## A crystal with a target band gap among crystals of space group Pmn2_1

The target is a band gap of 2.6 eV, within 0.1 eV, among 8 crystals of space group Pmn2_1. Each candidate's band gap is calculated in turn with PBE+D3 in PySCF 2.15.1. These values rest on structures relaxed with PBE.

For every candidate, the mean atomic mass is known in advance:

| candidate | mean atomic mass (u) |
|---|---|
| Ga2SbP | 73 |
| Cs2InAuI6 | 134 |
| GaAlSb2 | 85 |
| GaAlAs2 | 62 |
| GaAlP2 | 40 |
| Cs2InAuCl6 | 79 |
| Cs2InAuBr6 | 106 |
| GaAlN2 | 31 |

The choice of candidates rests on earlier results for crystals of space group Pmn2_1: those with a higher mean atomic mass mostly have a smaller band gap.

1. The search begins with Cs2InAuI6, whose band gap is 0.3 eV.
2. Since the value is too low, the next choice is GaAlP2, whose mean atomic mass is lower at 40 u. The result is 1.7 eV.
3. Below the target. GaAlN2 has a lower mean atomic mass, 31 u, and gives 2.6 eV.

This is the crystal in question. The search is finished after three runs.